Finding the biaxial strain in the (001) plane that gives GeSnTeSe (Pm) a wanted minimum direct gap

We want the minimum direct gap of GeSnTeSe (Pm) to be 1.006 eV, within 0.009 eV, and vary the biaxial strain in the (001) plane to get there. The calculations use HSE06 in VASP. These values rest on structures relaxed earlier with r2SCAN+rVV10. The available settings are -1.5, 0, +1.5 and +3 %. Runs at other values are not possible.

The first run, at 0 %, gives 1.061 eV.

That is higher than wanted, but from one run the direction is unclear. A run at -1.5 % gives 1.001 eV. That is close enough to the target 1.006 eV, and the search ends after two runs.